I have 10 crystals of two elements to choose from and want one with a transverse speed of sound of 3.333 km/s, within 0.080 km/s. The transverse speed of sound is calculated with PW91 in SIESTA 5.4.2, candidate by candidate.

The mean atomic mass of each candidate is already known and is listed below.

| candidate | structure | mean atomic mass (u) |
|---|---|---|
| Li3As | Fm-3m | 24 |
| SrI2 | fluorite | 114 |
| Pt3Pb | Cu3Au type | 198 |
| RuSi | P2_13 | 65 |
| AgPt3 | Cu3Au type | 173 |
| LaP | rock salt | 85 |
| LaAg | CsCl type | 123 |
| Cu3Au | Cu3Au type | 97 |
| MgSe | rock salt | 52 |
| RbF | rock salt | 52 |

For crystals of two elements, earlier results suggest that the transverse speed of sound is mostly lower where the mean atomic mass is higher. I let this guide the search.

For RbF, the first crystal I calculate, the result is 2.165 km/s.

The result lies below the target. Next I take Li3As, with a lower mean atomic mass of 24 u, and obtain 3.370 km/s.

With this crystal I have found the one with 3.333 km/s, after two runs in all.